Finding a crystal with a chosen band gap among crystals that contain mercury

Our task is to find, among 8 crystals that contain mercury, a crystal with a band gap of 0.79 eV, within 0.03 eV. Each candidate gets its own LDA calculation in ABINIT 10.8.3. The geometry comes from another method: we relax each crystal structure with r2SCAN before computing anything else. The table gives the mean atomic mass of each candidate, which we know from the start:

| candidate | structure | mean atomic mass (u) |
|---|---|---|
| Cs4HgP2 | R-3m | 113 |
| K4HgP2 | R-3m | 60 |
| HgPbS2 | P-4m2 | 118 |
| Hg3PbS4 | P-43m | 117 |
| HgS | zinc blende | 116 |
| HgF2 | fluorite | 80 |
| Hg3SeS2 | P3m1 | 124 |
| HgPb3S4 | P-43m | 119 |

Earlier results for crystals that contain mercury show that those with a higher mean atomic mass mostly have a smaller band gap. We use that to pick which candidate to try.

1. Our first calculation, for HgPbS2, gives a band gap of 0.38 eV.
2. That lands too low. We choose HgF2, which has a lower mean atomic mass of 80 u, and get 0.69 eV.
3. Since we're below the target, we try K4HgP2, with its lower mean atomic mass of 60 u. It gives 0.81 eV.

This crystal meets 0.79 eV, and we need to look no further.